The target is a mean nearest-neighbour distance of 2.3825 Å ± 0.0020 Å for NiAs (NiAs type). The required pressure is found from PBEsol runs in VASP. The accessible settings are restricted to 0, 2, 4 and 8 GPa.

At 2 GPa, the result is 2.4088 Å. Because pressure usually brings the atoms closer together, a value that is too high points to 4 GPa. It gives 2.3993 Å.

A straight line through the last two runs reaches the target at about 7.5 GPa. The nearest available setting, 8 GPa, gives 2.3818 Å. This is within tolerance of the target, and no further runs are needed.

The following table collects all runs above, in order of execution.

| pressure (GPa) | mean nearest-neighbour distance (Å) |
|---|---|
| 2 | 2.4088 |
| 4 | 2.3993 |
| 8 | 2.3818 |